Find one of 12 films that contain manganese whose net spin moment per atom is 1.6 μB, within 0.1 μB. You compute the candidates one after another using WC in GPAW 26.7.0. You start from structures that were already relaxed with PBEsol. We start from known values. The next table gives the density of states near the Fermi level of each candidate from earlier work.

\begin{tabular}{lrrr}
\hline
candidate & crystal structure & film & DOS within 0.2 eV of the Fermi level (states/eV per atom) \\
\hline
MnFeCo2(110) & – & 8 Å, Mn at the surface & 0.8 \\
MnCoNiPd(110) & Pmm2 & 8.5 Å & 1.0 \\
MnSi(001) & P2\_13 & 8.9 Å & 0.6 \\
Y2Mn2AlSb(010) & Amm2 & 7.9 Å & 0.8 \\
MnFe3(110) & P4/mmm & 7.8 Å & 1.2 \\
MnP(100) & Pnma & 5.1 Å & 0.7 \\
MnAl2Cu(110) & P4/mmm & 7.9 Å & 0.6 \\
MnFe5(100) & C2/m & 3.4 Å & 1.4 \\
MnFeSeS(11-20) & R3m & 5.2 Å & 0.8 \\
MnZn(110) & CsCl type & 6.2 Å & 0.9 \\
MnCo3(110) & P4/mmm & 3.9 Å & 0.9 \\
BaMn2P2(101) & – & 7 Å, P at the surface & 0.8 \\
\hline
\end{tabular}

For films that contain manganese, previous calculations show that density of states near the Fermi level and net spin moment per atom mostly rise together. A higher density of states near the Fermi level thus points to a larger net spin moment per atom, and we choose accordingly.

The search begins with MnFe3(110). The calculation yields a net spin moment per atom of 2.0 μB.

The value is too high. Next is MnCoNiPd(110), whose density of states near the Fermi level of 1.0 states/eV per atom is lower, and the result is 1.6 μB.

That matches the target of 1.6 μB, and the search ends after two runs.